The task is to find which of 12 crystals of space group P2_1/m has a band gap of 3.3 eV, within 0.2 eV. The band gap is calculated for one candidate at a time with HSE06+D3 in VASP 6.6.1.

Earlier calculations give the mean nearest-neighbour distance of each candidate, listed below.

```
candidate  mean nearest-neighbour distance (Å)
SiH9C3Cl                                 1.218
GeH9C3Cl                                 1.230
ZrS3                                     2.321
ZrSe3                                    2.527
AgCSN                                    1.608
SnH9C3Br                                 1.269
SnH9C3I                                  1.283
PbH9C3Cl                                 1.273
TiS3                                     2.226
HfSe3                                    2.518
SnH9C3Cl                                 1.257
HfS3                                     2.312
```

The choice of candidate follows a trend from earlier results for crystals of space group P2_1/m: where the mean nearest-neighbour distance is larger, the band gap is mostly smaller.

The first run, for SnH9C3I, yields a band gap of 5.1 eV. To lower the result, the search moves to a larger mean nearest-neighbour distance, choosing AgCSN (1.608 Å). Its result is 3.2 eV. That is within the tolerance, which ends the search with this crystal.